Question: which of the 15 crystals that contain chromium reaches a maximum atomic spin moment of 2.375 μB, within 0.040 μB? It is answered by calculating one candidate at a time with PBE in GPAW 26.7.0.

The volume per atom of each candidate is known from earlier calculations:

| candidate | structure | volume per atom (Å³) |
|---|---|---|
| Hf2CrN3 | P-3m1 | 10.76 |
| CrAgSeS | R3m | 19.93 |
| V3CrO6 | R3 | 10.01 |
| Cr5Te8 | P-3m1 | 25.31 |
| TiCrC2 | P4/mmm | 9.41 |
| Cr2CdS4 | spinel | 19.52 |
| CrCuSe2 | R-3m | 17.86 |
| Cr2HF | P-4m2 | 10.66 |
| CrAs | Pnma | 15.92 |
| CrSb | NiAs type | 20.35 |
| CrAgS2 | R3m | 18.44 |
| CsCrP2Te7 | C2 | 39.96 |
| ZrCrAgSe4 | P2/m | 23.53 |
| MnCrTe2 | P4/mmm | 23.44 |
| TiCrCN | Pmmm | 9.44 |

Guide for the choice: in earlier results for crystals that contain chromium, the maximum atomic spin moment is mostly larger where the volume per atom is larger.

First comes TiCrCN. Its maximum atomic spin moment is 2.175 μB. Too low. Next is Hf2CrN3, chosen for its larger volume per atom of 10.76 Å³, and it gives 1.966 μB. Contrary to expectation, the value for Hf2CrN3 lies further from the target. Clearly more than volume per atom matters, so the search goes on. Since the value is too low, the search moves to a larger volume per atom. The choice is CrAs (15.92 Å³), which gives 2.351 μB. The search therefore ends here, after three runs, with the crystal that reaches 2.375 μB.